Target density 7.9 g/cm³, tolerance 0.3 g/cm³, among 15 crystals that contain tantalum. Calculations one candidate at a time, LDA in VASP.

Listed below, the mean atomic mass of every candidate, known beforehand.

| candidate | structure | mean atomic mass (u) |
|---|---|---|
| TiTa2Al9 | C2/m | 54 |
| TaNb3Co12 | R-3m | 73 |
| TaNbC2 | Fd-3m | 74 |
| Ta3Al5W2 | P4/mmm | 105 |
| Ba2TaRuO6 | Fm-3m | 65 |
| HfTaSi4 | F222 | 79 |
| YTaO4 | P2/c | 56 |
| TaNbAs2 | Imm2 | 106 |
| Ta2CuRu | Cmmm | 132 |
| Ca2TaSnO6 | P4/mmm | 48 |
| TaNbIn2O8 | P2 | 53 |
| Sr2TaBiO6 | P4/mmm | 66 |
| TaCo3CuW | R3m | 101 |
| HfTaSi2 | Pmmm | 104 |
| Li2TaNbO6 | P4/mmm | 38 |

Guide for the search: in crystals that contain tantalum, earlier results pair a higher mean atomic mass mostly with a higher density.

Run 1: TaNbIn2O8. Result 7.4 g/cm³. Since the value is below the target, YTaO4 follows, with its higher mean atomic mass of 56 u. It gives 7.8 g/cm³. That matches the target within tolerance. The search ends with this crystal.